Calculations with PBEsol in VASP are used to find out which strain along [100] under uniaxial stress brings the minimum direct gap of YbH2 (Pnma) to 3.83 eV, to within 0.01 eV. It should be kept in mind that runs are possible only at -2, -1, 0, +1 and +2 %.

At 0 %, the first calculation gives 3.74 eV.

Because the result is too low and the direction is not yet known, a second run is made at +2 %. This gives 3.83 eV. This meets the target of 3.83 eV within the tolerance, and the search ends.